# Finding the biaxial strain in the (001) plane that gives BeO (P4_2/mnm) a chosen volume per atom

Which biaxial strain in the (001) plane gives BeO (P4_2/mnm) a volume per atom of 6.93 Å³? The tolerance is 0.02 Å³. Runs with PBEsol in the unnamed plane-wave code settle this. Each run must use one of the settings -2, -1, 0, +1 and +2 %.

At 0 % the result is 7.13 Å³. The result up to now is too high. The relevant fact is that stretching a crystal usually gives it more volume. This points toward -2 %. At -2 % the value is 6.93 Å³. The tolerance is met. The search is complete after two runs.